Which of 8 crystals of space group R3 has a mean nearest-neighbour distance of 2.5171 Å, within 0.0200 Å? The mean nearest-neighbour distance is calculated for one candidate at a time with PET-OMat-S in UPET. The mean atomic mass is available for all candidates before the search. The list follows.

```
candidate    mean atomic mass (u)
Li7VO6                       14.0
Ga2InN3                      49.4
AlGa5Sb3As3                  80.5
AlGa5N6                      38.3
Ru4Ge3Pb                    103.7
Li7TaO6                      23.3
Li7NbO6                      17.0
WMoN2                        77.0
```

Earlier data on crystals of space group R3 link the mean atomic mass to the mean nearest-neighbour distance. A higher mean atomic mass there mostly means a larger mean nearest-neighbour distance. This directs the search.

The first candidate is WMoN2. Its mean nearest-neighbour distance comes out at 2.1742 Å. This is too low. A crystal with a higher mean atomic mass is next: Ru4Ge3Pb, with 103.7 u. It gives 2.5170 Å. The crystal meets the target. No further candidates are needed.